Among 10 films with (110) faces that contain hydrogen, which one reaches an electron affinity of 1.966 eV within 0.100 eV? PBE calculations in GPAW test one candidate at a time. From earlier calculations, the candidates have the following values of band gap:

\begin{tabular}{lrrr}
\hline
candidate & crystal structure & film & band gap (eV) \\
\hline
LiH(110) & rock salt & 5.7 Å & 3.34 \\
Rb2KScH6(110) & Fm-3m & 13.0 Å & 2.72 \\
Ge5Sn5H4(110) & – & 11 Å, H-capped, H at the surface & 0.33 \\
NaLiSiH6(110) & F-43m & 10.0 Å & 1.76 \\
Na4H3F(110) & P4/mmm & 7.2 Å & 3.49 \\
RbNaHI(110) & P4mm & 9.2 Å & 3.10 \\
K2SiHF5(110) & – & 12 Å, H at the surface & 4.74 \\
InHO2(110) & Pmn2\_1 & 13.6 Å & 1.39 \\
LiCuH2(110) & I-42d & 7.5 Å & 1.61 \\
GeSnH(110) & – & 9 Å, H-capped, H at the surface & 0.57 \\
\hline
\end{tabular}

Earlier results for films with (110) faces that contain hydrogen show that those with a larger band gap mostly have a smaller electron affinity. This guides the choice among the candidates.

The calculation for InHO2(110) comes first and yields 5.171 eV. The value is too high. With a larger band gap of 4.74 eV, K2SiHF5(110) is next and gives 1.116 eV. The value is too low. With a smaller band gap of 3.49 eV, Na4H3F(110) is next and gives 0.812 eV. The rule of thumb fails for Na4H3F(110), whose result moved away from the target. The band gap does not settle the matter alone. To raise the result, a crystal with a smaller band gap is taken: Rb2KScH6(110) (2.72 eV). Its result is 1.911 eV. Its result meets the target of 1.966 eV within the tolerance, and the search among the crystals ends.